The mean nearest-neighbour distance of In4SbAsP2 (Pm) is to be brought to 2.5968 Å, within 0.0006 Å. The required strain along [001] under uniaxial stress is found by runs with PBEsol, done in VASP 6.6.1. No settings other than -0.75, 0, +0.75 and +1.5 % can be used for the runs.

The search is started at 0 %. The result is 2.5930 Å. +1.5 % is chosen next. The reason is that the current value is too low and stretching a crystal usually moves its atoms apart. The run at +1.5 % gives 2.6008 Å. From a linear estimate, the target is expected near +0.73 %. So +0.75 % is used, as the closest setting. The result is 2.5969 Å. At +0.75 %, 2.5969 Å is obtained. This meets the target of 2.5968 Å. In all, three runs were made.